Selection from crystals of space group Pmn2_1 by mean nearest-neighbour distance

Among 12 crystals of space group Pmn2_1, a crystal with a mean nearest-neighbour distance of 2.57 Å, within 0.03 Å, is sought. Each candidate is calculated in turn with LDA using SIESTA 5.4.2. Known values of mean atomic mass for all candidates are given below.

| candidate | mean atomic mass (u) |
|---|---|
| Pt2SiGe | 122.7 |
| HfWSe4 | 113.0 |
| NbWTe4 | 131.2 |
| TiNiSiGe | 51.8 |
| MgHg2S3 | 86.9 |
| Sn2AsF | 82.8 |
| PdPtSiGe | 100.6 |
| Pb2SeS | 131.4 |
| MgZn2S3 | 41.9 |
| Li3PO4 | 14.5 |
| WMoSe4 | 99.3 |
| TaNbO5 | 50.6 |

Among crystals of space group Pmn2_1, those with a higher mean atomic mass have mostly had a larger mean nearest-neighbour distance in earlier results, and the search uses this as a guide.

Candidate 1 is Pb2SeS, and the result is 2.94 Å.

This is above the target, so the next candidate has a lower mean atomic mass: MgHg2S3, with a mean atomic mass of 86.9 u. It gives 2.46 Å.

A straight line through the last two results puts the target at a mean atomic mass of about 97.1 u. Of the remaining candidates, WMoSe4 comes nearest (99.3 u) and gives 2.54 Å.

The search ends here, since this crystal meets the target within the tolerance.